Which strain along [110] under uniaxial stress gives ScGaB2N4 (P-42m) an effective electron mass of 0.982 mₑ? A deviation of up to 0.006 mₑ is accepted. The effective electron mass is calculated with SCAN in VASP. The choice of setting is limited to -0.8, 0, +0.8 and +1.6 %.

A first calculation at 0 % gives 1.084 mₑ. The value is too high. One run cannot tell the direction. We try -0.8 % next and get 1.107 mₑ. The last step went the wrong way. So we try +0.8 %, on the other side, and get 1.040 mₑ. Assuming a straight line through the last two runs, the target falls at about +2.19 %. The nearest setting, +1.6 %, gives 0.980 mₑ. This meets the target, 0.982 mₑ, within the tolerance. The search took four runs.

Here are all the runs, in the order they were done.

```
strain (%)	electron mass (mₑ)
0	1.084
-0.8	1.107
0.8	1.040
1.6	0.980
```